For MgZnO2 (P-4m2), the biaxial strain in the (001) plane is sought at which the mean nearest-neighbour distance equals 1.9878 Å to within 0.0007 Å. The calculations employ PBE+D4 and were run in CP2K. The available settings are limited to -2, -1, 0, +1 and +2 %, and calculations at intermediate values are not possible.

The initial run was made at 0 % and produced 1.9917 Å.
The value obtained so far is too high. Since stretching a crystal usually moves its atoms apart, the next run was made at -1 %, which gives 1.9881 Å.
This value agrees with the target of 1.9878 Å within the tolerance, and the search ends here.